The aim is to find the strain along [100] under uniaxial stress at which SiO2 (rutile) has a minimum direct gap of 5.00 eV, to within 0.01 eV. Each run uses LDA (VWN) in FLEUR MaX-R8.1. The geometries come from an earlier relaxation with PBE. Calculations are available only at -1, -0.5, 0, +0.5 and +1 %.

The search begins at 0 %, which gives 5.02 eV. This is too high, and one run does not show which direction to take. A second run at +0.5 % gives 4.99 eV. The search ends here, after two runs. The result is within the tolerance.